The target for AlBN2 (P-6m2) is a mean nearest-neighbour distance of 1.656 Å, within 0.001 Å. The setting to find is the pressure, and rVV10 calculations in Quantum ESPRESSO are used for it. Only a fixed set of settings can be run here: 0, 2, 4 and 6 GPa.

The first run, at 2 GPa, gives 1.663 Å.

We are too high at the moment. Since pressure usually brings the atoms closer together, 6 GPa is the sensible next step. It comes out at 1.655 Å.

Close enough to the target of 1.656 Å. The search ends after two runs.

An interpolation between the runs suggests that 1.656 Å is hit exactly at about 5.50 GPa.